Among 11 crystals that contain arsenic, I look for a longitudinal speed of sound of 4.71 km/s within 0.10 km/s. Each candidate is calculated in turn with PBEsol in GPAW 26.7.0.

For guidance, the table below gives the known mean atomic mass of each candidate.

```
candidate     structure  mean atomic mass (u)
AlInSbAs           P3m1                    85
GaAs               Pa-3                    72
AlAs        zinc blende                    51
B4SbAsP2           Pmm2                    38
Al3GaSbAs3         Pmm2                    62
Ga5InAs6           P3m1                    76
Al3AsP2           I-4m2                    36
Al4SbAs3           Pmm2                    57
GaB3As4            Pmm2                    50
Ga2InSbAs2        I-4m2                    88
In3Sb2As           Imm2                   110
```

In earlier results for crystals that contain arsenic, candidates with a higher mean atomic mass mostly showed a lower longitudinal speed of sound. I choose the next candidate accordingly.

A first calculation for Al4SbAs3 yields 5.46 km/s. Too high. A crystal with a higher mean atomic mass comes next, namely GaAs at 72 u, which gives 4.68 km/s. This crystal is the one sought, as its value is close enough to 4.71 km/s to meet the tolerance.